The task is to find the strain along [110] under uniaxial stress that gives BP (zinc blende) a density of 3.031 g/cm³ within 0.005 g/cm³. Each run is an HSE06 calculation in VASP 6.6.1. Runs are restricted to the following settings: -2, -1, 0, +1 and +2 %.

Starting at 0 %, the result is 3.008 g/cm³.

So far the value is too low. The next setting follows from the fact that stretching a crystal usually lowers its density, which points to -1 %. Its result is 3.032 g/cm³. That is within the tolerance, so the search stops here.